Search over biaxial strain in the (0001) plane for a target in-plane stress in Si5SnC6 (P3m1)

At which biaxial strain in the (0001) plane does the in-plane stress of Si5SnC6 (P3m1) reach 10.75 GPa, within 1.00 GPa? Calculations with PBE in VASP answer this. At settings other than -2.4, -1.2, +1.2 and +2.4 %, no runs can be done.

With −2.4 % as the starting point, the value is −13.38 GPa. It is known that more stretching needs more tensile stress. With the current value too low, that points to −1.2 %, and the run there gives −6.38 GPa.

From the last two results, a straight line suggests roughly +1.7 %. The nearest choice is +1.2 %, which gives 5.65 GPa. Following a straight line through the last two runs leads to about +2.2 %. At +2.4 %, nearest to that, the result is 10.75 GPa. This falls within the tolerance, so the search for 10.75 GPa ends with four runs.